# Which of the crystals that contain aluminium has the wanted minimum direct gap

There are 15 crystals that contain aluminium to choose from. We want one with a minimum direct gap of 2.6 eV, give or take 0.2 eV. We calculate one candidate at a time with PBEsol in VASP. For each candidate, the formation energy is already known from earlier calculations. The table shows these values.

```
candidate,formation energy (eV/atom)
Al2Ga5InAs8 (Cm),-0.3084
AlInB2N4 (P-4m2),-0.5958
Al2GaIn2N5 (I-4m2),-0.6805
Al5In3As8 (Cm),-0.3328
ScAl5N6 (P-4m2),-1.4914
LuAlSi2O7 (C2/c),-3.0507
Al3Ga2In2As7 (I-4m2),-0.3180
AlGa2As2P (Cm),-0.3814
InAlSb2 (R3m),-0.0800
Y6AlInN8 (P-42m),-1.2865
Ga3AlAs4 (Pmm2),-0.3432
Y4AlN5 (R-3m),-1.6619
Sc3AlO6 (R3),-3.4722
SrAl2SnO6 (R32),-2.5692
HgAl2Se4 (I-4),-0.6675
```

I used a trend from earlier results for crystals that contain aluminium. In these, a higher formation energy mostly comes with a smaller minimum direct gap. We start with AlGa2As2P. The result is 1.3 eV. This is too low. So we pick a crystal with a lower formation energy: ScAl5N6, with −1.4914 eV/atom. It gives 2.7 eV. The value is close enough to 2.6 eV. This crystal is the answer.